### Screening crystals that contain aluminium for a target maximum zone-centre phonon frequency without LO shift

Which of these 8 crystals that contain aluminium comes to a maximum zone-centre phonon frequency without LO shift of 658.37 cm⁻¹ within 20.00 cm⁻¹? Candidates are taken one at a time, with MACE-MPA-0 calculations in MACE 0.3.16. Earlier calculations give the following values of volume per atom for the candidates.

\begin{tabular}{lr}
\hline
candidate & volume per atom (Å³) \\
\hline
AlCd2Ni (Pm) & 18.1 \\
Sc2AlGaN4 (P4/mmm) & 10.5 \\
Al2CuRu (Cmme) & 13.5 \\
ScAlO3 (P6\_3/mmc) & 11.3 \\
TiAlPt4 (F-43m) & 16.8 \\
Al2FeCo4W (R-3m) & 12.1 \\
Al3Cu2Ir (Fmm2) & 14.0 \\
BaAl2SnO6 (I-42m) & 11.5 \\
\hline
\end{tabular}

Previous results suggest that, for crystals that contain aluminium, the maximum zone-centre phonon frequency without LO shift is mostly lower where the volume per atom is larger. Candidates are picked with this in mind.

First up is Al2FeCo4W, which gives 325.53 cm⁻¹. Below target, hence a candidate with a smaller volume per atom: ScAlO3, with 11.3 Å³, giving 714.49 cm⁻¹. A straight line through the last two results puts the target at a volume per atom of about 11.4 Å³. Of those left, BaAl2SnO6 (11.5 Å³) is nearest, and it gives 656.65 cm⁻¹. This crystal meets the target of 658.37 cm⁻¹, so no further candidates need checking.